In this exercise, the maximum gap near the Fermi level of 14 zinc-doped crystals is calculated one at a time with r2SCAN in the unnamed code until one comes within 0.200 eV of 4.160 eV.

From earlier calculations, the distance to the site's neighbours is already known for each candidate:

```
candidate    crystal structure                                                               defect  mean distance to neighbours (Å)
Al2Os                   I4/mmm  Zn-doped, −1.6% biaxial strain in the (001) plane, cell of 48 atoms                             2.79
LiO                   P6_3/mmc                                           Zn-doped, cell of 72 atoms                             2.10
SnS                       Pnma                                           Zn-doped, cell of 32 atoms                             2.27
InAgS2                    Fdd2    Zn-doped, −1% biaxial strain in the (110) plane, cell of 32 atoms                             2.37
Ga3InS6                     R3                                           Zn-doped, cell of 40 atoms                             2.55
In5AgSe4S4               P-42m                                           Zn-doped, cell of 28 atoms                             2.42
Sc2AlGaO6                   R3                                           Zn-doped, cell of 40 atoms                             2.08
Li2AlGaO4               C222_1                                           Zn-doped, cell of 32 atoms                             2.03
GaCuSe2                  I-42d                                           Zn-doped, cell of 40 atoms                             2.47
LiAlO2                P4_12_12                                           Zn-doped, cell of 32 atoms                             2.10
BP                    wurtzite                                           Zn-doped, cell of 72 atoms                             2.18
MnAlO3                     P-1                                           Zn-doped, cell of 30 atoms                             2.06
Li2S              antifluorite                                           Zn-doped, cell of 48 atoms                             2.60
In4CuAg3Te8                P-4                                           Zn-doped, cell of 32 atoms                             2.66
```

In earlier results for zinc-doped crystals, crystals with a larger distance to the site's neighbours mostly show a smaller maximum gap near the Fermi level. That is the rule used here to select candidates. The first candidate is Zn-doped InAgS2, with a maximum gap near the Fermi level of 0.728 eV. Too low. A smaller distance to the site's neighbours is needed, so Zn-doped Li2AlGaO4 (2.03 Å) is next, giving 4.092 eV. The search among the candidates therefore ends with this crystal, whose result lies within the tolerance.